## Tuning the density of Sn2Se3S (P-3m1) by pressure

Calculations with r2SCAN+D3(BJ), run in VASP, were set up to find the pressure at which the density of Sn2Se3S (P-3m1) reached 5.776 g/cm³, give or take 0.010 g/cm³. Only a fixed set of settings was available for the simulations: 0, 0.5, 1 and 1.5 GPa.

At 0 GPa, the starting point, the result was 5.512 g/cm³. With the current value too low, the search drew on a basic fact: pressure raises the density. Following it, the next run was made at 0.5 GPa and gave 5.612 g/cm³.

According to a linear estimate from the last two points, the target lay at about 1.32 GPa. The run at 1.5 GPa, the nearest setting, gave 5.775 g/cm³. This result fell within the tolerance, so no further runs were needed. In all, the search took three runs.